## Search for the pressure that gives ZnCdSi (P-6m2) the wanted mean nearest-neighbour distance

For ZnCdSi (P-6m2), the pressure was sought at which the calculated mean nearest-neighbour distance equals 2.54 Å within 0.01 Å. All runs used PET-MAD-S 1.6 in UPET. At 0, 4, 8 and 12 GPa, and at no other setting, runs could be performed.

The search begins at 0 GPa, where the result is 2.59 Å. So far the result is too high, and pressure usually brings the atoms closer together. The search therefore moves to 4 GPa, where the value is 2.56 Å. Next, 8 GPa is chosen as the available setting nearest to 6.7 GPa, where a straight line through the last two results meets the target. It gives 2.54 Å. With this value inside the tolerance, the search is complete.